## Which strain along [001] under uniaxial stress brings BN (zinc blende) to the desired mean nearest-neighbour distance

I looked for the strain along [001] under uniaxial stress at which BN (zinc blende) has a mean nearest-neighbour distance of 1.573 Å, allowing 0.001 Å either way, using PET-OMAD-S in UPET. Only the settings 0, +1.2, +2.4 and +3.6 % can be run, and no values in between.

The starting point was +2.4 %, where the result was 1.569 Å.

With the result too low, I relied on the fact that stretching a crystal usually moves its atoms apart. That points towards +3.6 %, which gave 1.573 Å.

As this is within the tolerance, no further runs were needed. The search took two runs in total.